This study identifies, by calculation, the share of Se replaced by S required for the density of GaSe (R3m) to equal 3.92 g/cm³ within 0.06 g/cm³. All runs use r2SCAN+D3(BJ) as implemented in the unnamed code. The search is restricted to the discrete settings 0, 25, 50, 75 and 100 %.

At 25 %, the first run returns 4.78 g/cm³. This exceeds the target, and a single run does not indicate the direction of change, so a second run is performed at 0 %, giving 5.03 g/cm³. As the last step went the wrong way, a run on the other side, at 50 %, is made. This yields 4.51 g/cm³. Although the last step approached the target, it fell short, so a run further on, at 75 %, is made. This yields 4.23 g/cm³. The direction of the last step was correct but its size too small. Continuing to 100 % gives 3.93 g/cm³. As this matches 3.92 g/cm³ within the tolerance, the procedure is complete after five runs.